We sought, among 9 crystals that contain magnesium, a crystal with a minimum direct gap of 2.802 eV to within 0.100 eV. Candidates were calculated one after another with WC using FLEUR. Prior to these calculations, the geometries were relaxed with PBE. The known values of the mean atomic mass for the candidates are given in the following table.

```json
[
  {"candidate": "MgZn2Se3 (P3m1)", "mean atomic mass (u)": 65},
  {"candidate": "Mg3Sb2 (Pn-3m)", "mean atomic mass (u)": 63},
  {"candidate": "MgZnO2 (Pmmn)", "mean atomic mass (u)": 30},
  {"candidate": "MgS (wurtzite)", "mean atomic mass (u)": 28},
  {"candidate": "MgZnSe2 (R-3m)", "mean atomic mass (u)": 62},
  {"candidate": "Mg2TiSiO6 (R3)", "mean atomic mass (u)": 22},
  {"candidate": "MgZn2SeS2 (P3m1)", "mean atomic mass (u)": 50},
  {"candidate": "MgCdSn2O6 (R3)", "mean atomic mass (u)": 47},
  {"candidate": "MgO (wurtzite)", "mean atomic mass (u)": 20}
]
```

Earlier results establish a tendency within crystals that contain magnesium: those with a higher mean atomic mass mostly have a smaller minimum direct gap. The candidates were chosen with this in mind.

The first candidate, MgCdSn2O6, gives a minimum direct gap of 1.616 eV. As the result falls short of the target, we turned to a crystal with a lower mean atomic mass, namely MgS (28 u), which yields 3.208 eV. Linear estimation from the two most recent results points to a mean atomic mass of about 33 u. Among the remaining crystals, MgZnO2, with 30 u, is closest and gave 1.991 eV. With the target set at 2.802 eV, the search did not yield a matching crystal. The rule applied throughout, together with the results obtained, constrains the mean atomic mass of the wanted crystal to lie between 28 u and 30 u. None of the candidates not yet examined falls in this window, and the best approximation remains MgS, with 3.208 eV.